To find an effective hole mass of 1.034 mₑ, within 0.050 mₑ, among 8 crystals of space group C2, I ran PBE+D3(BJ) calculations in VASP 6.6.1 for one candidate after another.

Listed here is the band gap of each candidate, as obtained in earlier calculations.

```json
[
  {"candidate": "AlB5As3N3", "band gap (eV)": 0.94},
  {"candidate": "ScPTe2S2", "band gap (eV)": 0.35},
  {"candidate": "AlB5Sb3N3", "band gap (eV)": 0.47},
  {"candidate": "Te2S", "band gap (eV)": 0.49},
  {"candidate": "TiBr3Cl", "band gap (eV)": 1.63},
  {"candidate": "AlGaCl6", "band gap (eV)": 3.72},
  {"candidate": "AlB5P3N3", "band gap (eV)": 1.17},
  {"candidate": "SiPbBr6", "band gap (eV)": 2.01}
]
```

The choice of the next candidate is guided by earlier results for crystals of space group C2, in which a larger band gap mostly coincided with a larger effective hole mass.

The calculation for AlGaCl6, the first candidate, gives 1.714 mₑ. Since the result is above the target, I chose a crystal with a smaller band gap, namely SiPbBr6 (2.01 eV), which gave 1.536 mₑ. The value is too high. Moving to a smaller band gap, the next candidate was AlB5As3N3, with 0.94 eV, and it gave 0.469 mₑ. Draw a straight line through the last two points. It reaches the target at a band gap of roughly 1.51 eV. TiBr3Cl, at 1.63 eV, is the closest match left. It gives 1.046 mₑ. With this result, the crystal sought has been found, after four runs.